Using VASP 6.6.1 with PBEsol, we search for the pressure at which the lattice parameter b of BaCaIN (Pmm2) comes to 4.0785 Å within 0.0100 Å. The calculations are limited to a fixed set of settings, namely 0, 1, 2 and 4 GPa.

We start at 0 GPa, which gives 4.2024 Å. It is well established that pressure usually shortens the lattice parameters. With the current value too high, the sensible next choice is 2 GPa, and it yields 4.0826 Å. This is close enough to the target of 4.0785 Å, within the tolerance, and the search ends after two runs.